Among 15 crystals of space group F-43m, one with a volume per atom of 25.14 Å³, within 0.60 Å³, was sought. Candidates were calculated one after another with PBE in VASP 6.6.1.

The candidates and their known mean atomic masses are listed below.

| candidate | mean atomic mass (u) |
|---|---|
| CaNdTaZnO6 | 53 |
| GdAgHgPt | 165 |
| Mn2CoSn | 72 |
| BaCaLaAsO6 | 49 |
| Dy4CdNi | 137 |
| AlNiAgRu | 74 |
| BaSnSO6 | 43 |
| Cu2Se | 69 |
| GeSnO4 | 43 |
| CaZrNbPbO6 | 53 |
| TiCrCo4 | 56 |
| SrNbCrPbO6 | 54 |
| La4CdCo | 121 |
| Dy4MgMn | 122 |
| CoCuAgSn | 87 |

The search drew on earlier results for crystals of space group F-43m, in which a higher mean atomic mass mostly coincided with a larger volume per atom.

The first calculation, for SrNbCrPbO6, returned 12.64 Å³. Too low. A higher mean atomic mass was sought, and Dy4CdNi, at 137 u, gave 25.42 Å³. The match was found here, after two runs.